Which share of Si replaced by Pb gives Si3Ge4Sn (Amm2) a volume per atom of 28.2 Å³, within 0.4 Å³? Runs with r2SCAN in the unnamed code are used to find it. Runs are available only at 0, 33.3, 66.7 and 100 %.

At 0 %, the first run gives 23.0 Å³. The starting setting was the most extreme one available. Its value fell short of the target. Settings on the far side do not exist, so the search moved the other way. With 66.7 %, the value is 28.2 Å³. No further runs are needed. The tolerance is met.